Search for a target band gap among crystals that contain indium

Among 10 crystals that contain indium, the one with a band gap of 1.1 eV, within 0.1 eV, is sought. Candidates are calculated one after another with PBE, using VASP. The table below lists the volume per atom of each candidate as obtained in earlier calculations.

```
candidate,volume per atom (Å³)
Al2In2SbAs3 (Fmm2),27.93
RbZr2InO6 (I-42m),13.74
Sc4Al2InN7 (I4mm),11.03
GaIn2As2P (Imm2),26.46
InNi2Sb (P2_1),16.84
Y6ScInN8 (C2/m),14.13
InAuO3 (C2/c),14.28
In4SbAs2P (R3m),30.47
Al3Ga2InSb6 (P31m),31.08
AlIn4As5 (R3m),28.34
```

For crystals that contain indium, a larger volume per atom has in earlier results usually been accompanied by a smaller band gap. The next candidate was selected accordingly.

Al2In2SbAs3 is calculated first and gives 0.3 eV.

The value falls short of the target. The next candidate therefore has a smaller volume per atom: InAuO3, at 14.28 Å³, which gives 1.1 eV.

As the result lies within the tolerance, the search ended with this crystal.